For BiTe (R-3m), the task is to find the biaxial strain in the (0001) plane at which the mean nearest-neighbour distance comes to 3.2567 Å, give or take 0.0010 Å. The runs were done with PBE in VASP. Keep in mind that we can only run the calculations at -1, -0.5, 0, +0.5 and +1 %, so the answer has to be one of those settings.

A first run at −0.5 % gives 3.2464 Å.

The current result is too low, and stretching a crystal usually moves its atoms apart. Putting those two together, the next setting to try was 0 %. It gave 3.2514 Å.

A linear estimate from the last two runs suggests +0.53 %. I ran the nearest available setting, +0.5 %, and got 3.2570 Å.

That is within the tolerance, so the search stops here.

For reference, here is every run in the order it was done.

```
strain (%)  mean nearest-neighbour distance (Å)
−0.5                                     3.2464
0                                        3.2514
0.5                                      3.2570
```